The task is to find the pressure at which Ca2SiO4 (I4/mmm) has a lattice parameter c of 11.517 Å, within 0.010 Å. Each trial is an HSE06 calculation in VASP 6.6.1. It should be borne in mind that the computations are limited to 0, 4, 8 and 16 GPa.

Starting at 0 GPa, the result is 11.650 Å. Our value is too high at this stage. Since pressure usually shortens the lattice parameters, the next setting to try is 8 GPa, and it gives 11.511 Å.

So 8 GPa is the answer, since it gives 11.511 Å. This took two runs. To hit 11.517 Å exactly, interpolation between the runs points to a setting of about 7.65 GPa.